Calculations with PBE+U, run in VASP, are made one candidate at a time to find which of 9 crystals of space group I-42d reaches a formation energy of −2.942 eV/atom, within 0.030 eV/atom. The volume per atom of each candidate is known from earlier calculations and is listed below.

\begin{tabular}{lr}
\hline
candidate & volume per atom (Å³) \\
\hline
EuY2S4 & 21.9 \\
K5Mn3O6 & 19.3 \\
Cs5MnFe2O6 & 23.7 \\
Cs5Mn3O6 & 24.2 \\
Rb5FeNi2O6 & 20.0 \\
Cs5Fe3O6 & 24.1 \\
MnP2F12 & 13.9 \\
Rb5Mn3O6 & 21.4 \\
MnBi2F12 & 18.6 \\
\hline
\end{tabular}

Earlier results indicate that, for crystals of space group I-42d, the formation energy is mostly higher where the volume per atom is larger. The choice of candidates follows this pattern.

First in line is Cs5MnFe2O6, with a calculated value of −1.542 eV/atom. Too high. A smaller volume per atom should help, so MnBi2F12 (18.6 Å³) comes next and yields −2.359 eV/atom. A linear estimate from the last two results places the target near a volume per atom of 15.0 Å³. The closest remaining candidate is MnP2F12 (13.9 Å³), which yields −2.933 eV/atom. This crystal is the one that was looked for, and the search ends here.